Using LDA in Quantum ESPRESSO, calculate the maximum gap near the Fermi level of 8 point defects in crystals that contain cadmium one by one until one comes to 0.334 eV within 0.020 eV. From previous calculations, the distance to the site's neighbours of each candidate is as follows.

| candidate | crystal structure | defect | mean distance to neighbours (Å) |
|---|---|---|---|
| Li2ZnCdP2 | R3m | Pd-doped, +2% biaxial strain in the (0001) plane, cell of 24 atoms | 2.47 |
| Cd6TeSe5 | R3 | Hg-doped, cell of 24 atoms | 2.67 |
| ZnCd4Se5 | I-4m2 | 20% P | 2.49 |
| Cd8Se7S | Pm | 7.14% As | 2.55 |
| BeCdSeS | R3m | N-doped, cell of 28 atoms | 1.58 |
| Zn2CdSe3 | P3m1 | Cl-doped, cell of 24 atoms | 2.61 |
| Zn3BeCd4Te8 | Pm | Ga-doped, cell of 32 atoms | 2.73 |
| Cd4Se3S | Cm | 8.33% As | 2.55 |

Earlier results for point defects in crystals that contain cadmium show that those with a larger distance to the site's neighbours mostly have a smaller maximum gap near the Fermi level. Used this to choose the next candidate. Started with Cd8Se7S with 7.14% As. Its maximum gap near the Fermi level comes out at 0.288 eV. Too low, so next a crystal with a smaller distance to the site's neighbours: ZnCd4Se5 with 20% P (distance to the site's neighbours 2.49 Å), which gives 0.341 eV. This is the crystal sought (target 0.334 eV). Search stopped after two runs.